For SiGeSn2O8 (P2/m), the biaxial strain in the (001) plane yielding a density of 6.34 g/cm³ to within 0.01 g/cm³ is sought. PBEsol calculations with the unnamed code are used for this purpose. Only the settings -3, -2, -1 and 0 % were accessible to the calculations.

At 0 %, a value of 6.23 g/cm³ is obtained. The value obtained so far was too low. Since stretching a crystal usually lowers its density, the search was moved to -2 %, where 6.34 g/cm³ was obtained. The result falls within the tolerance, and the search was terminated at this point.